# Adjusting the strain along [001] under uniaxial stress until CoNiSi4 (C2/m) has the required mean nearest-neighbour distance

Which strain along [001] under uniaxial stress puts the mean nearest-neighbour distance of CoNiSi4 (C2/m) at 2.3066 Å, within 0.0008 Å? Calculations with PBE in VASP settle it. Runs are only available at -1.5, 0, +1.5 and +3 %.

At 0 % the result is 2.3131 Å.

So far the result is too high. Because stretching a crystal usually moves its atoms apart, the setting moves to -1.5 %, which gives 2.3068 Å.

Close enough to 2.3066 Å, so that ends the search after two runs.